## Target density within a set of crystals of space group C2/c

Goal: find which of 12 crystals of space group C2/c has a density of 5.6 g/cm³, within 0.5 g/cm³. Candidates are calculated one at a time with PET-OMAD-S in UPET.

For guidance, the table gives the mean atomic mass of every candidate, already known.

| candidate | mean atomic mass (u) |
|---|---|
| LaNbO4 | 49.3 |
| Hg2P3Cl | 88.3 |
| Si2GeO6 | 25.0 |
| Na3Bi2 | 97.4 |
| Li3HF2 | 10.0 |
| TiSi2O6 | 22.2 |
| BaS2 | 67.2 |
| Sr2Ca | 71.8 |
| TaNbW2 | 160.4 |
| K2Sb4S7 | 60.7 |
| Hf4CN3 | 96.0 |
| LuTaO4 | 70.0 |

In earlier results for crystals of space group C2/c, the density is mostly higher where the mean atomic mass is higher. This is used to pick candidates.

1. We start with TiSi2O6. Its density comes out as 3.1 g/cm³.
2. This is too low, so next is a crystal with a higher mean atomic mass: LaNbO4, with 49.3 u. It gives 5.9 g/cm³.

This is the crystal that was looked for, and the search ends.